The aim was to find the pressure that brings the Fermi velocity of NiCuTeSe (R3m) to 5.5 ×10⁵ m/s, within 0.1 ×10⁵ m/s. The calculations used PBEsol in VASP 6.6.1. The accessible settings are restricted to 0, 4, 8 and 12 GPa.

The first run, at 4 GPa, gave 5.7 ×10⁵ m/s.

The value was too high, but one run cannot show the direction. We therefore ran a second calculation at 0 GPa and obtained 5.5 ×10⁵ m/s. This meets the tolerance. In total, the search required two runs.